For Ba3HfTi2O9 (P4/mmm), the mean nearest-neighbour distance should be 2.151 Å, within 0.002 Å. Which pressure gives this? PBEsol calculations in VASP 6.6.1 are used to find out. The available settings are 0, 3, 6 and 9 GPa, and no others.

Start at 0 GPa. The result is 2.163 Å. So far the value is too high. Since pressure usually brings the atoms closer together, we move to 6 GPa. The result is 2.141 Å. A straight line through the last two runs reaches the target at about 3.3 GPa. The nearest available setting is 3 GPa. It gives 2.151 Å. This is within the tolerance. The search ends.